The problem is to find which of 13 crystals of space group Fm-3m has a linear thermal expansion coefficient at 300 K of 5.82 ×10⁻⁶/K, within 0.30 ×10⁻⁶/K. The linear thermal expansion coefficient at 300 K is calculated with PBEsol in VASP, for one candidate at a time.

Earlier work has established the formation energy of all candidates. The values are as follows.

| candidate | formation energy (eV/atom) |
|---|---|
| Sr6BiSbN2 | -0.976 |
| V3Mo | -0.067 |
| Cs2InAgCl6 | -1.440 |
| WMo3 | -0.009 |
| Ba2TaAlO6 | -3.117 |
| Cr3W | 0.066 |
| TaNb3 | -0.003 |
| W3Mo | -0.005 |
| Ba2NbAlO6 | -3.108 |
| Cu6AuPd | -0.080 |
| Sc6In2CN | -0.992 |
| Sc6InSnB2 | -0.532 |
| ZnPt6Sn | -0.366 |

For crystals of space group Fm-3m, earlier results indicate that the linear thermal expansion coefficient at 300 K is mostly smaller where the formation energy is higher. The choice of candidate is guided accordingly.

The search starts at Sc6In2CN, whose calculated linear thermal expansion coefficient at 300 K is 8.15 ×10⁻⁶/K. The value lies above the target, which points to a crystal with a higher formation energy. For ZnPt6Sn, with -0.366 eV/atom, the result is 10.26 ×10⁻⁶/K. Contrary to the guide, the value for ZnPt6Sn departs from the target. The formation energy does not account for everything, and the search is continued. As the result is too high, we proceed to Cr3W, whose formation energy of 0.066 eV/atom is higher. The calculation gives 5.88 ×10⁻⁶/K. This crystal is therefore the one sought, and the search ends here.